Our target is an elastic constant C11 of 102.3 GPa, within 10.0 GPa, among 11 crystals that contain germanium. Candidates are calculated one at a time with PET-MAD-S 1.6 in UPET 0.3.1.

Earlier calculations give the volume per atom for every candidate, as summarised in the following table.

| candidate | structure | volume per atom (Å³) |
|---|---|---|
| MoGePbO6 | P312 | 13.48 |
| Ge2PbSe3 | P-3m1 | 24.78 |
| ZrGe | rock salt | 20.40 |
| Ge2SnPb3 | P3m1 | 34.06 |
| Ag2HgGe | F-43m | 19.35 |
| IrRuGe | P6_3/mmc | 14.13 |
| Ge3Se2S | P-3m1 | 21.58 |
| TaPdGe | P4/nmm | 16.70 |
| ZrSi3GeSnN8 | R3m | 10.25 |
| Ge3Sn3N8 | R-3m | 11.53 |
| Ta2Si3Ge | P4mm | 14.70 |

In earlier results for crystals that contain germanium, candidates with a larger volume per atom mostly had a lower elastic constant C11, so we let the volume per atom steer the search.

Calculating Ge3Sn3N8 first, we find an elastic constant C11 of 388.6 GPa. Since the value is too high, the next candidate should have a larger volume per atom. We chose Ge2PbSe3, with 24.78 Å³, and found 96.1 GPa. This is within the tolerance of the target value, so this crystal is the one we were looking for, found after two runs.